## Search for a target formation energy among crystals that contain sulfur

The question is which of 12 crystals that contain sulfur has a formation energy of -0.8519 eV/atom, within 0.0400 eV/atom. The formation energy is calculated with PBEsol in VASP 6.6.1, one candidate at a time. Each candidate's mean atomic mass, which is known in advance, appears in the following table.

| candidate | structure | mean atomic mass (u) |
|---|---|---|
| NaLiS2 | C2/m | 23.51 |
| ZnCoPb2S4 | P4/mmm | 83.37 |
| YAlS3 | R32 | 42.41 |
| Cd4TeSe2S | Pmmm | 95.91 |
| Cr3Ag2TeSeS5 | P3 | 61.55 |
| Cu2HgGeS4 | I-42m | 66.07 |
| Al3S4 | Fd-3m | 29.88 |
| Cu2SiS3 | Cc | 41.89 |
| AuAsS | Pnma | 101.32 |
| Cd8Te4SeS3 | P3m1 | 99.05 |
| NaLiS | P6_3/mmc | 20.66 |
| Cd4SO3 | P-43m | 66.21 |

The choice was guided by earlier results for crystals that contain sulfur, in which a higher mean atomic mass usually accompanied a higher formation energy. A calculation for Cu2SiS3, the first candidate, yields -0.4968 eV/atom. The result lies above the target, and the search moves to a lower mean atomic mass. For NaLiS2 (23.51 u) the calculation yields -0.8723 eV/atom. This crystal is therefore the one that was sought, and the search ended there.